This search goes through 10 crystals of space group Pa-3, calculating one transverse speed of sound at a time with MACE-MPA-0 in MACE, until one comes within 0.070 km/s of 3.098 km/s.

Here are the candidates with their mean atomic mass, which is known in advance.

<table>
<tr><th>candidate</th><th>mean atomic mass (u)</th></tr>
<tr><td>PtP2</td><td>86</td></tr>
<tr><td>IrO2</td><td>75</td></tr>
<tr><td>PtSe2</td><td>118</td></tr>
<tr><td>SnP2</td><td>60</td></tr>
<tr><td>AlSb</td><td>74</td></tr>
<tr><td>PdTe2</td><td>121</td></tr>
<tr><td>CoSb2</td><td>101</td></tr>
<tr><td>AlP</td><td>29</td></tr>
<tr><td>NbO2</td><td>42</td></tr>
<tr><td>AlAs</td><td>51</td></tr>
</table>

Earlier results for crystals of space group Pa-3 show that those with a higher mean atomic mass mostly have a lower transverse speed of sound. We use this to guide the choice of the next candidate. The search starts with PtSe2, which gives 1.801 km/s. Too low. The next choice is AlSb, with a lower mean atomic mass of 74 u, and it yields 2.262 km/s. The value falls short of the target, so we go to a lower mean atomic mass. For NbO2 (mean atomic mass 42 u), the result is 3.111 km/s. This crystal is the one we were looking for, so the search ends after three runs.